Using PET-MAD-S 1.6 in UPET, we calculate the formation energy of 12 crystals that contain tin one after another until one reaches -0.2650 eV/atom within 0.0500 eV/atom.

For each candidate, the mean nearest-neighbour distance is known from earlier calculations and appears in the table below.

| candidate | structure | mean nearest-neighbour distance (Å) |
|---|---|---|
| SiSn5N8 | Pm | 1.950 |
| Si4GeSn5 | Imm2 | 2.550 |
| InCu3Ag2Sn2 | Pm | 2.662 |
| Si4Ge7Sn | P3m1 | 2.433 |
| MgSnBi2 | R3m | 2.869 |
| CsSnI2Br | P4/mmm | 3.256 |
| LaPt2GeSn | Pmm2 | 2.723 |
| Sn3P4 | P6_3/m | 2.513 |
| Li4InCuSn2 | R-3m | 2.733 |
| Si4SnC3 | Pm | 1.860 |
| Si8Ge6Sn3Pb3 | Pm | 2.501 |
| RuSn2 | I4/mcm | 2.785 |

The choice follows a trend from earlier results for crystals that contain tin: those with a larger mean nearest-neighbour distance mostly show a lower formation energy.

We start with CsSnI2Br, whose formation energy comes out at -1.2940 eV/atom.

This is too low, so we turn to a crystal with a smaller mean nearest-neighbour distance: Sn3P4, with 2.513 Å, gives 0.2283 eV/atom.

The last two results place the target at a mean nearest-neighbour distance of about 2.754 Å on a straight line. Nearest among the remaining crystals is Li4InCuSn2 (2.733 Å), which gave -0.2491 eV/atom.

This crystal is the one sought, and the search ends.